Finding the biaxial strain in the (010) plane that gives Si2GeN4 (Pm) a prescribed effective hole mass

The question to be answered is at which biaxial strain in the (010) plane the effective hole mass of Si2GeN4 (Pm) reaches 1.141 mₑ, within 0.006 mₑ. It is answered by calculations with PBE in VASP. Calculations can be carried out at the following settings only: -2.25, -1.5, -0.75 and 0 %.

The first run, at 0 %, gives 1.240 mₑ.

The first run was made at the extreme setting, and the value obtained is too high. Only settings on one side remain, so −0.75 % is taken next. It gives 1.155 mₑ.

The change was in the right direction but too small. A run at −1.5 %, further along, yields 1.138 mₑ.

Since this lies within the tolerance, no further run is needed.

Interpolation between the calculated points places exactly 1.141 mₑ at roughly −1.368 %.

In the table that follows, the runs are reproduced in the sequence in which they were carried out.

```
strain (%)  hole mass (mₑ)
0                    1.240
−0.75                1.155
−1.5                 1.138
```